## Share of Hf replaced by Zr as a means to set the mean nearest-neighbour distance of Hf3WO8 (P-4m2)

At which share of Hf replaced by Zr does the mean nearest-neighbour distance of Hf3WO8 (P-4m2) come to 2.074 Å, within 0.001 Å? This is answered with PBEsol in VASP. The available runs are limited to 0, 33.3, 66.7 and 100 %.

At 66.7 %, the first run gives 2.089 Å. The result is too high, but one run cannot show which way to move. A second run at 0 % gives 2.074 Å. The result is close enough to the target. The search took two runs.